## KSrCO3F (P-6m2): the biaxial strain in the (0001) plane needed for a wanted band gap

I search for the biaxial strain in the (0001) plane that brings the band gap of KSrCO3F (P-6m2) to 4.375 eV ± 0.006 eV, calculating with PBEsol in SIESTA. Available settings: -2, -1, 0, +1 and +2 %. Calculations at other settings are not possible.

Starting at 0 %, I get 4.346 eV. The value falls short of the target. With only one run I cannot tell which way to go, so I try -1 %, which gives 4.374 eV. This meets the target within the tolerance, which ends the search after two runs.